### Searching among crystals of space group Pm-3m for a prescribed elastic constant C11

This section follows a search among 12 crystals of space group Pm-3m for an elastic constant C11 of 357.1 GPa, within 20.0 GPa, in which the candidates are calculated one at a time with PBEsol in VASP.

Previous calculations have already established the mean nearest-neighbour distance of the candidates, and these values are listed here.

| candidate | mean nearest-neighbour distance (Å) |
|---|---|
| MgSc3C | 2.4760 |
| Sc3InC | 2.4396 |
| HfCr3N4 | 2.1206 |
| Zr3NbC4 | 2.3052 |
| Y3InC | 2.6340 |
| Ti4C3N | 2.1353 |
| Y3AlN4 | 2.3659 |
| Ti3CoSi8 | 2.3203 |
| Ca3ZnS4 | 2.7593 |
| La3InC | 2.7970 |
| Mg3SnO | 2.3512 |
| La3AlC | 2.7786 |

Earlier results for crystals of space group Pm-3m show that those with a larger mean nearest-neighbour distance mostly have a lower elastic constant C11. This guides the choice among the candidates. Taking Sc3InC as the first candidate, we obtain an elastic constant C11 of 230.7 GPa. The value is below the target, and the next candidate is therefore Zr3NbC4, whose mean nearest-neighbour distance of 2.3052 Å is smaller. Its result is 543.3 GPa. A linear estimate through the last two points gives a mean nearest-neighbour distance of about 2.3853 Å for the target. The remaining candidate closest to this is Y3AlN4, with 2.3659 Å, and the calculation gives 345.5 GPa. The value lies within the tolerance, so this is the crystal the search was meant to find.